For a set of 12 crystals of space group P4/mmm, the task is to find one with a bulk modulus of 276.7 GPa, within 9.0 GPa. Candidates are calculated one by one with PET-OMAD-S in UPET.

Earlier calculations give the following values of mean nearest-neighbour distance for the candidates.

| candidate | mean nearest-neighbour distance (Å) |
|---|---|
| Na2Li4HgPb | 2.9728 |
| VPd | 2.6497 |
| Ta3NbC4 | 2.2079 |
| TaPt | 2.7913 |
| Al4CuRh | 2.5134 |
| Cd3SnTe4 | 3.0014 |
| Y6AlPbC2 | 2.6169 |
| CaLi2HfSn4 | 3.0697 |
| LiCu4As2P | 2.3588 |
| CuRh | 2.6066 |
| TiTa4Mo5 | 2.7518 |
| Sc2SeS | 2.6374 |

Earlier results for crystals of space group P4/mmm show that those with a larger mean nearest-neighbour distance mostly have a lower bulk modulus. This was used to guide the choice of the next candidate.

Cd3SnTe4 is calculated first, with a result of 49.0 GPa. The value lies below the target. The next candidate, LiCu4As2P, has a smaller mean nearest-neighbour distance of 2.3588 Å and gives 54.0 GPa. Because this is too low, we move to a smaller mean nearest-neighbour distance and calculate Ta3NbC4, whose mean nearest-neighbour distance is 2.2079 Å. This gives 298.8 GPa. The target was 276.7 GPa. Judging by the results and the guiding rule, this requires a mean nearest-neighbour distance from 2.2079 Å to 2.3588 Å. No candidate left to try has a value in this window, so the search stops. The nearest value found was 298.8 GPa, for Ta3NbC4.